### Search over biaxial strain in the (10-10) plane for the target volume per atom of MoP (WC type)

The goal is the biaxial strain in the (10-10) plane that brings the volume per atom of MoP (WC type) to 14.35 Å³, with a tolerance of 0.02 Å³. The runs use PBE in the unnamed plane-wave code. For this question, the workflow performs runs at -3, -2, -1 and 0 % and at no intermediate setting.

We start at 0 % and obtain 14.53 Å³.

Because stretching a crystal usually gives it more volume, a result that is too high points to -1 % as the next setting. That run gives 14.36 Å³.

The target of 14.35 Å³ is met within the tolerance, so no further run is needed.